Goal: find the biaxial strain in the (001) plane that gives AlGaIn2N4 (Pc) an in-plane stress of 2.46 GPa, to within 0.60 GPa. Method: PET-OMat-S+D3(BJ) in UPET. Only -1.6, -0.8, +0.8 and +1.6 % can be used as settings.

Starting at +1.6 % gives 5.29 GPa. We try -0.8 % next, because the value is too high and more stretching needs more tensile stress. The run gives -2.77 GPa. The last two runs define a straight line. It meets the target at roughly +0.76 %. At +0.8 %, the nearest setting, we get 2.73 GPa. This is within the tolerance. The search ends after three runs.